Finding the strain along [001] under uniaxial stress that gives Li3PO4 (Pmn2_1) a chosen band gap

We want the band gap of Li3PO4 (Pmn2_1) to come to 7.668 eV, give or take 0.004 eV, by changing the strain along [001] under uniaxial stress. Each run is a calculation with HSE06@PBE in GPAW. The structures were not relaxed with the same method: that step was done earlier with PBE. Only the following settings are available for runs: 0, +0.8, +1.6 and +2.4 %.

Starting at 0 %, we find 7.695 eV. The result at the extreme setting exceeds the target, which leaves settings on a single side. Of these, +1.6 % is the next to run, and it returns 7.640 eV.

The linear estimate from the last two runs is about +0.79 %. The nearest setting we can use is +0.8 %, and it yields 7.668 eV. This result is close enough to the target of 7.668 eV, and we stop here after three runs.